## Share of Si replaced by Zn as a means of setting the distance to the site's neighbours of MnSi (P2_13)

At which share of Si replaced by Zn does the distance to the site's neighbours of MnSi (P2_13) reach 2.5671 Å, within 0.0020 Å? Calculations with PBEsol in VASP are used to answer this. Calculations are available at 0, 6.25, 12.5 and 25 % and at no other settings.

Starting at 6.25 % gives a value of 2.5930 Å. The value exceeds the target, but one run alone does not reveal which way the setting should change. A second run at 0 % gives 2.5679 Å. That is close enough to the target of 2.5671 Å, so no further run is needed.